A crystal with a specified estimated Vickers hardness from among crystals of space group Pmm2

We sought which of 11 crystals of space group Pmm2 has an estimated Vickers hardness of 5.9 GPa, within 0.2 GPa, calculating the estimated Vickers hardness one candidate at a time with PET-MAD-S 1.6 in UPET 0.3.1.

From earlier calculations, the mean nearest-neighbour distance is available for all candidates. These values are listed below.

```
candidate    mean nearest-neighbour distance (Å)
AlGa3SbP3                                 2.4132
Si5Ge2Sn5                                 2.5349
GaBSbAs                                   2.2825
Al3Ga3AsP5                                2.3724
In4As3P                                   2.6014
Si5Ge2C5                                  1.9211
AlGa3Sb3P                                 2.5660
Ga2In2SbAs3                               2.5512
Al3InSb2P2                                2.4986
GaIn3Sb3P                                 2.6862
AlInAsP                                   2.4911
```

For crystals of space group Pmm2, earlier results indicate that the estimated Vickers hardness is mostly lower where the mean nearest-neighbour distance is larger. We use this to guide the choice.

We began with Si5Ge2Sn5, whose estimated Vickers hardness comes out as 4.9 GPa. With the result below the target, we turned to AlInAsP, whose mean nearest-neighbour distance of 2.4911 Å is smaller, and found 5.2 GPa. Being too low, this led us to a candidate with a smaller mean nearest-neighbour distance, namely AlGa3SbP3 (2.4132 Å), for which the calculation gives 6.5 GPa. The search therefore concludes without finding a suitable crystal. According to the guiding rule and the values obtained so far, the mean nearest-neighbour distance of the wanted crystal should lie between 2.4132 Å and 2.4911 Å, but every untried candidate lies outside this window. The nearest value, 6.5 GPa, was found for AlGa3SbP3.